# Finding the biaxial strain in the (0001) plane at which ZnHg7Te5Se3 (R3m) reaches a target mean nearest-neighbour distance

This section seeks the biaxial strain in the (0001) plane that brings the mean nearest-neighbour distance of ZnHg7Te5Se3 (R3m) to 2.7110 Å, within 0.0010 Å. The calculations are done with PBEsol in VASP 6.6.1. Within this work, runs are possible at 0, +0.75, +1.5 and +2.25 % and at no other settings.

Starting at +0.75 %, the calculation gives 2.7087 Å. It is known that stretching a crystal usually moves its atoms apart. With the present value too low, the next run therefore uses +2.25 %, which yields 2.7198 Å.

With the target bracketed by the runs at +0.75 % and +2.25 %, the setting +1.5 % in between is chosen next. The result is 2.7143 Å. Neither of the adjacent settings +0.75 % and +1.5 % meets the tolerance, although the target of 2.7110 Å lies between their results. The closest result belongs to +0.75 %, with 2.7087 Å. A linear estimate between the two puts the crossing at roughly +1.06 %.

The complete set of runs, arranged in the order in which they were made, is given in the table that follows.

| strain (%) | mean nearest-neighbour distance (Å) |
|---|---|
| 0.75 | 2.7087 |
| 2.25 | 2.7198 |
| 1.5 | 2.7143 |